## Searching crystals of three elements for a target Debye temperature

Question: which of 14 crystals of three elements has a Debye temperature of 225 K, within 20 K? The Debye temperature is calculated one candidate at a time with PET-OMAD-S in UPET.

From earlier calculations, the volume per atom of each candidate is known:

<table>
<tr><th>candidate</th><th>volume per atom (Å³)</th></tr>
<tr><td>Y2BiAs (P4/mmm)</td><td>27.13</td></tr>
<tr><td>MgSc3B8 (P6/mmm)</td><td>9.73</td></tr>
<tr><td>YPdBi (half-Heusler)</td><td>24.25</td></tr>
<tr><td>ZrHf2C3 (P-3m1)</td><td>12.41</td></tr>
<tr><td>NbRhIr2 (P4/mmm)</td><td>14.50</td></tr>
<tr><td>TaNb3N4 (C2)</td><td>10.67</td></tr>
<tr><td>Ti3TaGe2 (I4mm)</td><td>15.80</td></tr>
<tr><td>NbGaC2 (P6_3mc)</td><td>13.34</td></tr>
<tr><td>CsBiSe2 (R-3m)</td><td>33.04</td></tr>
<tr><td>YSc2N3 (C2/m)</td><td>12.19</td></tr>
<tr><td>WPbSe4 (I4_1/a)</td><td>27.88</td></tr>
<tr><td>Al2AsP (Cm)</td><td>21.62</td></tr>
<tr><td>Mg5Se4S (I-4m2)</td><td>25.38</td></tr>
<tr><td>Sc7GaN8 (P-6m2)</td><td>12.89</td></tr>
</table>

Among crystals of three elements, a larger volume per atom has mostly gone with a lower Debye temperature in earlier results. The search uses this to pick candidates.

1. Run 1, TaNb3N4: 652 K.
2. The result is too high. Moving to a larger volume per atom, YPdBi at 24.25 Å³ gives 242 K.

This crystal is the one that was looked for, and the search ends.